For WS2 (single layer), we search for the biaxial strain in its plane that brings the minimum direct gap to 1.59 eV, accepting any result within 0.02 eV. All runs use PBE in CP2K. Runs are available at 0, +1, +2 and +3 % and at no other settings.

The first run, at 0 %, gives 1.83 eV. With the first run at a limit of the range and its value too high, the remaining choices all lie on one side. The run at +2 % yields 1.58 eV. That is within the tolerance, and the search stops here, after two runs in total. By interpolation, the setting for exactly 1.59 eV lies at about +1.92 %.